**Finding the share of Se replaced by S that gives Li2Se (antifluorite) a chosen electronic permittivity**

Here the share of Se replaced by S serves as the setting to be tuned. The goal is an electronic permittivity of 3.84 for Li2Se (antifluorite), within 0.02, as calculated with PBE in VASP 6.6.1. The available runs cover the settings 0, 25, 50, 75 and 100 %. No other setting can be run.

A first calculation is made at 0 %. It yields 4.32.

The first run was made at an extreme setting. Its result was too high. This left only the settings on one side as candidates. The next choice was 25 %, which gave 4.20.

Following a straight line through the two latest results, the target should lie near 100 %. The run is made at 100 % and yields 3.85.

With this result, the target of 3.84 is met within the tolerance. The search is complete.